I have 9 crystals of space group P6/mmm that contain aluminium to choose from, and I want one with a density of states near the Fermi level of 0.61 states/eV per atom within 0.02 states/eV per atom. I compute the density of states near the Fermi level for one candidate at a time, with LDA in GPAW 26.7.0.

The following table lists the known mean atomic mass for each candidate.

```
candidate	mean atomic mass (u)
ScAl2	33.0
SrAl2	47.2
TaAl2	78.3
Ta4Al3	115.0
Ti4Al3	38.9
AlNi	42.8
Al3Mo4	66.4
Nb4Al3	64.7
AlB2	16.2
```

Among crystals of space group P6/mmm that contain aluminium, earlier results show that a higher mean atomic mass mostly goes with a higher density of states near the Fermi level. I let this guide which candidate to try.

The first calculation, for AlNi, gives 0.37 states/eV per atom. Since the result is too low, I moved to Al3Mo4, whose mean atomic mass is higher at 66.4 u. The result is 0.54 states/eV per atom. A straight line through the last two results puts the target at a mean atomic mass of about 76.1 u. Of the remaining candidates, TaAl2 comes nearest (78.3 u), and it gives 0.61 states/eV per atom. This is the crystal I was looking for, so the search ends after three runs.